# A crystal with the wanted mean nearest-neighbour distance among crystals of space group Pmm2

We looked for a crystal with a mean nearest-neighbour distance of 2.73 Å, give or take 0.04 Å, among 12 crystals of space group Pmm2. Candidates were calculated one by one with PET-OMat-S in UPET.

For each candidate, the mean atomic mass is already available:

```
candidate     mean atomic mass (u)
In4Ni6AuPd                      93
AgIrWMo                        145
Mg2Cd2Te2SeS                    80
VNi2Si                          49
Ta3VO10                         54
GaIn3Sb3As                     107
KScHf2O6                        54
BaCaAsI                         95
Nb3AlNiMo3                      82
Si3Ge5                          56
ZrTi2CoSi4                      45
ZrHf2Ga                        129
```

The choice is guided by earlier results for crystals of space group Pmm2, where the mean nearest-neighbour distance is mostly larger when the mean atomic mass is higher.

We start with Si3Ge5, which gives 2.42 Å.

That is too low, so next comes a crystal with a higher mean atomic mass: Nb3AlNiMo3, at 82 u. It gives 2.58 Å.

From the last two results, a straight line suggests a mean atomic mass of roughly 106 u. We try GaIn3Sb3As (107 u), the nearest remaining, and get 2.75 Å.

This is the crystal the search was after, found after three runs.